The task is to find the share of Ge replaced by Si at which the lattice parameter a of GeO2 (rutile) reaches 4.340 Å, to within 0.010 Å. Calculations with PET-OMAD-S in UPET are used to answer it. Runs are limited to 0, 25, 50, 75 and 100 %, and no intermediate settings are available.

Starting at 25 %, the value obtained is 4.369 Å. Too high, and the direction is not yet known, so a second point was taken at 50 %, giving 4.313 Å. No setting meets the tolerance. The target of 4.340 Å lies between the results for 25 % and 50 %, which are neighbouring settings, but neither is close enough. The nearer is 50 %, at 4.313 Å. A straight line between the two results reaches the target at about 38 %.